# Finding a crystal with a chosen transverse speed of sound among crystals that contain aluminium

We have 9 crystals that contain aluminium. We want one with a transverse speed of sound of 2.2 km/s, give or take 0.1 km/s. Each candidate is calculated in turn, using PET-MAD-S 1.6 in UPET.

We already know the mean nearest-neighbour distance of every candidate from earlier calculations. Here they are.

```
candidate   structure  mean nearest-neighbour distance (Å)
AlMo6Sn          Pm-3                                2.527
Al4Cu4Se7S       Imm2                                2.364
ScAl2InN4        P3m1                                1.962
NbAl2Ir        P4/mmm                                2.751
Al6As3P2N          Cm                                2.236
AlInSe3           R32                                2.599
AlGaIn2P4          Cm                                2.409
TiAlWC            R3m                                2.269
AlIn5P6         P-4m2                                2.513
```

Here a rule from crystals that contain aluminium helps. As the mean nearest-neighbour distance goes up, the transverse speed of sound mostly goes down in these crystals. We choose accordingly.

Our first calculation is for ScAl2InN4. It gives 4.1 km/s. Since the value exceeds the target, the next candidate should have a larger mean nearest-neighbour distance. This is AlInSe3, at 2.599 Å, which yields 2.2 km/s. This crystal is the one we were looking for.